How to pick, from crystals that contain nitrogen, a crystal with a chosen minimum optical phonon frequency

The task is to pick, from 11 crystals that contain nitrogen, the one whose minimum optical phonon frequency is 116.93 cm⁻¹ within 7.00 cm⁻¹. We work through the candidates one by one, using PET-OMat-S+D3(BJ) in UPET.

The table below lists the bulk modulus of each candidate, taken from earlier calculations.

| candidate | bulk modulus (GPa) |
|---|---|
| AlN (wurtzite) | 195.80 |
| SiGeSnN4 (Cm) | 220.42 |
| Sn3N4 (I-43d) | 70.56 |
| InBAsN (Amm2) | 67.59 |
| ZnCdNCl (P3m1) | 47.21 |
| HfGe5N8 (R-3m) | 205.69 |
| ScInN2 (C2/m) | 183.48 |
| InBN2 (P-4m2) | 207.57 |
| Si3Ge3N8 (R3) | 224.21 |
| GaAlN2 (P3m1) | 189.97 |
| BN (wurtzite) | 378.16 |

Earlier results for crystals that contain nitrogen show that those with a higher bulk modulus mostly have a higher minimum optical phonon frequency. We can use this to guide our choice.

1. First up is Sn3N4, for which we obtain 69.05 cm⁻¹.
2. To bring the value up toward the target, we try ScInN2, with a higher bulk modulus of 183.48 GPa. The result is 116.32 cm⁻¹.

This lies within the tolerance, so the search ends with this crystal.